### Adjusting the pressure to set the mean nearest-neighbour distance of Si5Ge3 (Cmm2)

Calculations with PBE in GPAW were made to find at which pressure the mean nearest-neighbour distance of Si5Ge3 (Cmm2) would come to 2.387 Å, with a tolerance of 0.004 Å. Calculations could be performed at 0, 2, 4 and 6 GPa, and at these settings alone.

At 0 GPa, the first calculation yielded 2.400 Å. The value obtained so far was too high. Since pressure usually brings the atoms closer together, the next run used 4 GPa, which gave 2.363 Å. A straight line through the two most recent runs met the target at roughly 1.4 GPa. Since 2 GPa was the nearest available setting, it was taken next. It gave 2.380 Å. Although the target of 2.387 Å lay between the results of the adjacent settings 0 GPa and 2 GPa, neither result fell within the tolerance. 2 GPa came closest, giving 2.380 Å. Interpolating linearly between the two results, the target would have been reached at about 1.3 GPa.

The complete record of runs, in the order in which they were made, is given in the following table.

```
pressure (GPa)  mean nearest-neighbour distance (Å)
0                                             2.400
4                                             2.363
2                                             2.380
```